We seek the biaxial strain in the (10-10) plane for which the calculated mean nearest-neighbour distance of GaB4N5 (R3m) equals 1.5577 Å within 0.0020 Å. All runs use r2SCAN in VASP. For this question, the available settings are -1, 0, +1 and +2 % only.

Starting at 0 %, the calculation gives 1.5689 Å. Result so far: too high. Physical basis for the next step: stretching a crystal usually moves its atoms apart. Next setting: -1 %, giving 1.5568 Å. The result lies within the tolerance of the target value, and the search stops after two runs. By interpolation between the runs, the exact target of 1.5577 Å would lie at about -0.93 %.